Goal of this search: a mean nearest-neighbour distance of 2.66 Å for GeTe (single layer), with a tolerance of 0.02 Å. The setting varied is share of Te replaced by S. Calculations use SevenNet-0 in SevenNet. We may pick from 0, 16.7, 50, 83.3 and 100 %. No other setting can be run.

We start at 0 %. The result is 2.77 Å. Because the first run sat at the end of the range and came out too high, only one side can be searched. 16.7 % is tried next. It yields 2.67 Å. That is close enough to 2.66 Å. The search stops after two runs.